# Films with (110) faces: picking a crystal with the desired electron affinity

Among 10 films with (110) faces, I looked for one with an electron affinity of 3.537 eV to within 0.100 eV, running RPBE in PySCF 2.15.1 on one candidate after the other. These runs start from structures that had already been relaxed with PBEsol.

Here is the band gap of each candidate, taken from earlier calculations:

| candidate | crystal structure | film | band gap (eV) |
|---|---|---|---|
| Zn2TeSe(110) | – | 8 Å, Te at the surface | 1.9 |
| ZnSe(110) | – | 8 Å, Se at the surface | 2.2 |
| Cs3I2Br(110) | P4/mmm | 6.3 Å | 3.8 |
| EuS(110) | rock salt | 4.0 Å | 1.2 |
| LiAgCl2(110) | P4/mmm | 13.3 Å | 1.4 |
| AlSb(110) | zinc blende | 17.5 Å | 0.7 |
| CdSe(110) | zinc blende | 12.9 Å | 1.4 |
| InP(110) | – | 8 Å, P at the surface | 1.4 |
| In2SbP(110) | – | 8 Å, Sb at the surface | 0.6 |
| LiI(110) | rock salt | 8.4 Å | 3.8 |

In earlier results for films with (110) faces, the band gap and the electron affinity mostly move in opposite directions. A larger band gap therefore points to a smaller electron affinity, and that guides the choice.

First up is LiAgCl2(110). Its electron affinity comes out at 3.378 eV.

The last result lies below the target. Going to a smaller band gap, the choice is EuS(110) with 1.2 eV, giving 1.682 eV.

This run on EuS(110) did not follow the expected trend, so the band gap is not the only thing that counts. The search continues. Since the value falls short, a candidate with a smaller band gap comes next. That is In2SbP(110) (0.6 eV), which gives 3.509 eV.

That matches the target within the tolerance, so the search stops with this crystal.